At which biaxial strain in the (10-10) plane does the mean nearest-neighbour distance of AlGaSbAs (R3m) come to 2.500 Å, within 0.002 Å? Calculations with PET-MAD-S 1.6, run in UPET 0.3.1, are used to find out. The settings open to calculation are limited to -2, -1, 0, +1 and +2 %.

Starting at 0 %, the result is 2.513 Å. At this stage the result is too high. It is known that stretching a crystal usually moves its atoms apart, so the search moved to −2 %, which gave 2.486 Å. The last two runs, joined by a straight line, reach the target at approximately −1.0 %. The next run is therefore at −1 %, which gives 2.500 Å. That is close enough to the target of 2.500 Å, and the search stops after three runs.